Among 10 films with (110) faces that contain chlorine, I looked for one with an electron affinity of 1.9 eV to within 0.1 eV, running HSE06@PBE in GPAW 26.7.0 on one candidate after the other. The crystal structures were relaxed with PBE beforehand, and these calculations use those geometries.

Earlier calculations give the band gap for every candidate, listed below.

<table>
<tr><th>candidate</th><th>crystal structure</th><th>film</th><th>band gap (eV)</th></tr>
<tr><td>BaPbCl4(110)</td><td>–</td><td>10 Å, Pb at the surface</td><td>4.8</td></tr>
<tr><td>Li2BrCl(110)</td><td>P4/mmm</td><td>16.0 Å</td><td>6.5</td></tr>
<tr><td>CsRbPtCl6(110)</td><td>F-43m</td><td>7.4 Å</td><td>3.6</td></tr>
<tr><td>NaCl(110)</td><td>rock salt</td><td>4.0 Å</td><td>5.8</td></tr>
<tr><td>CsTlICl(110)</td><td>P4mm</td><td>10.5 Å</td><td>3.6</td></tr>
<tr><td>K2NaCl3(110)</td><td>I4/mmm</td><td>12.4 Å</td><td>6.1</td></tr>
<tr><td>Cs2PtBr4Cl2(110)</td><td>–</td><td>8 Å, Cl at the surface</td><td>2.9</td></tr>
<tr><td>RbNaICl(110)</td><td>P4mm</td><td>12.9 Å</td><td>4.8</td></tr>
<tr><td>CsKSnCl6(110)</td><td>F-43m</td><td>7.4 Å</td><td>4.1</td></tr>
<tr><td>RbKCl2(110)</td><td>P4/mmm</td><td>9.8 Å</td><td>6.0</td></tr>
</table>

Among films with (110) faces that contain chlorine, a larger band gap has mostly gone with a smaller electron affinity in earlier results, so the next candidate is chosen accordingly.

For CsRbPtCl6(110), the first candidate, the result is 4.3 eV.

The result is above the target, so I moved to a crystal with a larger band gap, namely NaCl(110) at 5.8 eV. It gives 1.8 eV.

That matches the target within the tolerance, so the search stops with this crystal.